**Finding the biaxial strain in the (010) plane that sets the density of CdHgPCl (Pmm2)**

We look for the biaxial strain in the (010) plane at which CdHgPCl (Pmm2) has a density of 5.218 g/cm³. A deviation of up to 0.020 g/cm³ is accepted. Each run is a PBE calculation with VASP. Runs can be done at -2.4, -1.2, 0, +1.2 and +2.4 % and nowhere else. Any answer has to come from one of these settings.

Starting point: 0 %. This gives 5.334 g/cm³.

The last result is too high. The relevant physics is that stretching a crystal usually lowers its density. +1.2 % lies on the side this suggests. Its result is 5.226 g/cm³. That is within the tolerance of the target. The search ends here.